Matching the pressure of ScAl3 (Cu3Au type) to a target through the isotropic strain

Using the unnamed code and r2SCAN, we sought the isotropic strain at which the pressure of ScAl3 (Cu3Au type) comes to 12.6 GPa, with a tolerance of 1.0 GPa. Runs are available only at -3.47, +0.62, +4.29 and +4.86 %.

The run at +0.62 % comes first and gives -1.7 GPa. So far the result is too low, and compressing the lattice raises the pressure. The search therefore moves to -3.47 %, with 12.3 GPa. This lies close enough to the target of 12.6 GPa, and the search is complete after two runs.